**Finding the right biaxial strain in its plane for a chosen film height in SnS2 (single layer)**

The goal is a film height of 2.80 Å for SnS2 (single layer), give or take 0.01 Å. The question is what biaxial strain in its plane gets there. We use rSCAN calculations in GPAW 26.7.0 to find out. Runs were possible at a fixed set of settings only. These were 0, +1.5, +3 and +4.5 %.

At 0 %, the calculation gives 2.92 Å. The search began at an extreme setting. The result came out too high. Only settings on one side can bring it down, so +3 % is next. The new value is 2.84 Å.

A linear estimate from the last two results points to about +4.5 %. We run the closest setting, +4.5 %, and get 2.80 Å. The target is reached, and the search ends after three runs.